Which of these 8 crystals of three elements has a band gap of 5.844 eV, within 0.200 eV? I calculated the band gap with HSE06+D3(BJ) in the unnamed plane-wave code, one candidate at a time. All structures come from an earlier relaxation with LDA. Known mean atomic mass of the candidates:

```
candidate         mean atomic mass (u)
TiSiC2 (P3m1)                       25
Sc2SeS2 (I-4m2)                     47
ZrTiS4 (P-4m2)                      45
ScAgO2 (P3m1)                       46
GaAlP2 (P3m1)                       40
MgAl2O4 (spinel)                    20
ZnAl2O4 (spinel)                    26
InAgO2 (P3m1)                       64
```

In earlier results for crystals of three elements, the band gap is mostly smaller when the mean atomic mass is higher. This trend guides the choice.

I started with MgAl2O4, which gives 7.423 eV. To bring the value down I chose ZnAl2O4, with a higher mean atomic mass (26 u). It gives 6.231 eV. Too high. I moved to ZrTiS4, whose mean atomic mass is higher at 45 u, and got 1.055 eV. Below the target, so I went to a lower mean atomic mass. GaAlP2 (40 u) gives 2.296 eV. After four runs, the search ends without a match. Going by the results so far and the rule I used to pick candidates, the crystal I am after should have a mean atomic mass between 26 u and 40 u, but none of the untried candidates falls in that range. The closest I got was ZnAl2O4, at 6.231 eV.